CrAlCo2 (Heusler): biaxial strain in the (111) plane required for a target volume per atom

Question: at which biaxial strain in the (111) plane does the volume per atom of CrAlCo2 (Heusler) reach 11.722 Å³, within 0.010 Å³? Answered by calculations with MACE-MPA-0 in MACE. Runs can be set up at 0, +0.5, +1 and +1.5 %. Intermediate settings are not possible.

Starting at +1 %, the result is 11.801 Å³. With the value too high, 0 % is taken next, since stretching a crystal usually gives it more volume. Obtained: 11.630 Å³. Straight-line estimate: +0.54 %. Next run at the nearest available setting, +0.5 %. Result 11.715 Å³. The target was 11.722 Å³, and this result is within tolerance. Done.